The lattice parameter a of ZnSiP2 (I-42d) as a function of share of P replaced by As

The aim is to find the share of P replaced by As that brings the lattice parameter a of ZnSiP2 (I-42d) to 5.45 Å, within 0.01 Å. Each run is a PBEsol calculation in VASP 6.6.1. For reference, the available settings are 0, 25, 50, 75 and 100 %, and no others.

The first run, at 75 %, gives 5.53 Å. That lies too high. To see how the value responds, a second run follows at 50 %, giving 5.47 Å. The last step went the right way but not far enough, so the next run is at 25 %, further on. It gives 5.41 Å. No setting meets the target of 5.45 Å. The neighbouring settings 25 % and 50 % give results on either side of it, and both fall outside the tolerance. Of these, 50 % comes closest at 5.47 Å. Interpolating linearly, the target would be reached at about 42 %.